Using GPAW 26.7.0 with LDA, the minimum direct gap was computed candidate by candidate to find which of 11 crystals that contain sulfur comes to 0.56 eV within 0.06 eV. All crystal structures were relaxed beforehand with PBEsol.

The table that follows gives the mean atomic mass of each candidate, known in advance.

```json
[
  {"candidate": "MgSO4", "structure": "Cmcm", "mean atomic mass (u)": 20.1},
  {"candidate": "K6ZnS4", "structure": "P6_3mc", "mean atomic mass (u)": 38.9},
  {"candidate": "CuSbS2", "structure": "Pnma", "mean atomic mass (u)": 62.4},
  {"candidate": "Hg2Pb2SeS3", "structure": "P3m1", "mean atomic mass (u)": 123.8},
  {"candidate": "Mg2ZnS3", "structure": "P-3m1", "mean atomic mass (u)": 35.0},
  {"candidate": "Na3LiS4", "structure": "P-3m1", "mean atomic mass (u)": 25.5},
  {"candidate": "Tl3AsS3", "structure": "R3m", "mean atomic mass (u)": 112.0},
  {"candidate": "Sn2SeS3", "structure": "Ima2", "mean atomic mass (u)": 68.8},
  {"candidate": "Ta3VS10", "structure": "Pm", "mean atomic mass (u)": 65.3},
  {"candidate": "CuSbS2", "structure": "R3m", "mean atomic mass (u)": 62.4},
  {"candidate": "Ge2TeS", "structure": "Cm", "mean atomic mass (u)": 76.2}
]
```

Earlier results for crystals that contain sulfur show that those with a higher mean atomic mass mostly have a smaller minimum direct gap. This trend guided the choice of candidates.

To begin, CuSbS2 (Pnma) is taken, giving a minimum direct gap of 0.85 eV.

As the value is above the target, Sn2SeS3 is chosen next for its higher mean atomic mass of 68.8 u, and it gives 0.60 eV.

Because this result lies within the tolerance, this crystal is the one sought, identified after two runs.